### Search for the pressure at which YSn3 (Fm-3m) reaches a target volume per atom

Sought: the pressure at which YSn3 (Fm-3m) has a volume per atom of 25.5 Å³, within 0.1 Å³. Calculated with LDA in SIESTA. No settings other than 0, 1, 2 and 3 GPa are available for runs.

A first run at 0 GPa yields 26.3 Å³.

The current value is too high. It is known that pressure lowers the volume per atom. The next setting is therefore 2 GPa, giving 25.5 Å³.

This is within the tolerance. The search is complete after two runs.